## Finding the thickness of a film with (010) faces that gives Mg2SeS (Pmmn) a chosen band gap

The thickness of a film with (010) faces is varied until the band gap of Mg2SeS (Pmmn), calculated with PBEsol in GPAW 26.7.0, lies within 0.030 eV of 2.430 eV. Calculations are available only at 5.3, 10.6, 16 and 21.3 Å.

The first result, at 21.3 Å, is 1.895 eV. Too low at the end of the range: the first run leaves only one side to search. Running 10.6 Å next gives 2.047 eV. The target is still further on, so 5.3 Å comes next. It gives 2.435 eV. That is close enough to 2.430 eV. The search needed three runs in all.